A crystal with a Debye temperature of 789.1 K, within 20.0 K, is sought among 13 crystals that contain aluminium. One candidate at a time is calculated with MACE-MPA-0+D3(BJ) in MACE 0.3.16. Below, each candidate is listed with its known mean atomic mass.

```
candidate           mean atomic mass (u)
LuAl3O6 (R3)                        35.2
Al4Ga4PN7 (Cm)                      32.2
Al2GaInP4 (P-4m2)                   45.3
Al2Ga2InP5 (Pm)                     46.3
AlInBi2 (F-43m)                    139.9
Al5GaN6 (P3m1)                      24.1
Sc3AlO6 (Cm)                        25.8
ScAlO3 (R3c)                        24.0
Sc2AlInN4 (Pmmm)                    36.0
Al3Ga2InAs2P4 (P1)                  50.7
AlInSe3 (R32)                       75.7
AlIn7O12 (P1)                       51.1
Al4As2PN (I-4)                      37.8
```

Among crystals that contain aluminium, a higher mean atomic mass mostly goes with a lower Debye temperature. This is known from earlier results. We use it to choose the next candidate.

The search starts with AlInBi2, which gives 120.7 K.

This result is too low, so the next candidate should have a lower mean atomic mass. It is Al4As2PN, with a mean atomic mass of 37.8 u, and gives 429.9 K.

Since the value is too low, ScAlO3 is taken next for its lower mean atomic mass of 24.0 u. The result is 786.6 K.

The result agrees with the target of 789.1 K within the tolerance. This crystal is the one looked for.